Matching a wanted Young's modulus among crystals of space group R3m

Our goal is a crystal with a Young's modulus of 136 GPa, within 10 GPa, among 14 crystals of space group R3m. With MACE-MPA-0 in MACE 0.3.16, we calculate one candidate at a time until we find one. Before starting, we gather the mean nearest-neighbour distance of each candidate from earlier calculations in the following table.

| candidate | mean nearest-neighbour distance (Å) |
|---|---|
| GaBAsP | 2.11 |
| AlGaIn2SbAs3 | 2.56 |
| TaSi7C8 | 1.92 |
| TiNbCo8W2 | 2.46 |
| HfTiWC | 2.34 |
| Si7GeC8 | 1.91 |
| Sn4Se7S | 2.71 |
| FeNi2Pd | 2.54 |
| TiCrC | 2.01 |
| HfTi2V2N5 | 2.11 |
| CoNi2Ru2Si10 | 2.35 |
| RuBiO3 | 2.08 |
| YSc2Al2N5 | 2.18 |
| Co2NiCu2 | 2.48 |

Earlier results for crystals of space group R3m show that those with a larger mean nearest-neighbour distance mostly have a lower Young's modulus, and we use this to guide the choice of candidates.

As a first candidate we take CoNi2Ru2Si10, which gives 72 GPa. That falls short of the target, so we move to YSc2Al2N5, which has a smaller mean nearest-neighbour distance of 2.18 Å. The calculation gives 306 GPa. From the last two results, a linear estimate gives a mean nearest-neighbour distance of roughly 2.30 Å. Among the candidates left, HfTiWC is nearest with 2.34 Å. The result is 140 GPa. That makes this crystal the one sought, and no further candidates need to be checked.